Among 10 crystals that contain gallium, I looked for one with a minimum direct gap of 0.7 eV, give or take 0.1 eV. Each candidate was calculated separately with PBEsol in GPAW 26.7.0.

Earlier calculations give the following formation energy for the candidates:

| candidate | formation energy (eV/atom) |
|---|---|
| NaGaTe2 (I-42d) | -0.540 |
| LuAlGa2O6 (R3) | -2.567 |
| Al3GaAs2P2 (Pmm2) | -0.457 |
| GaCdSbS4 (I-4) | -0.385 |
| GaInAsP (Pmm2) | -0.257 |
| Y3GaN4 (P-43m) | -1.169 |
| Ga2CdSiAs4 (I-42m) | -0.198 |
| Ga3Ru (P4_2/mnm) | -0.398 |
| GaAgTe2 (I-42d) | -0.235 |
| AlGa5As6 (Pmm2) | -0.328 |

What helps here is that, in earlier results for crystals that contain gallium, a higher formation energy has mostly come with a smaller minimum direct gap. So the formation energy can guide which one to check.

1. I started with Al3GaAs2P2, which gives 1.4 eV.
2. That's too high, so next is a crystal with a higher formation energy: Ga2CdSiAs4, at -0.198 eV/atom. It gives 0.3 eV.
3. The linear estimate from the last two results is a formation energy of about -0.292 eV/atom. GaInAsP comes closest among those left, with -0.257 eV/atom, and gives 0.3 eV.
4. Since the result is below the target, I picked a crystal with a lower formation energy, Ga3Ru with -0.398 eV/atom, and got 0.7 eV.

It's within the tolerance, so this is the one. Total: four runs.